Finding the biaxial strain in the (100) plane at which Al2Ru (Fddd) reaches a target density

For Al2Ru (Fddd), we look for the biaxial strain in the (100) plane that gives a density of 6.238 g/cm³ within 0.009 g/cm³. Each run is a calculation with PBEsol in the unnamed code. Calculations can be carried out only at the following settings: -1, -0.5, 0, +0.5 and +1 %.

A first calculation is made at 0 %. The result is 6.263 g/cm³.

The value obtained so far is too high. Since stretching a crystal usually lowers its density, the next run uses +0.5 %, which gives 6.217 g/cm³.

The results for the neighbouring settings 0 % and +0.5 % enclose the target of 6.238 g/cm³, but both miss the tolerance. Of the two, +0.5 % is closer, at 6.217 g/cm³. A linear fit between them suggests that the target would be met at about +0.27 %.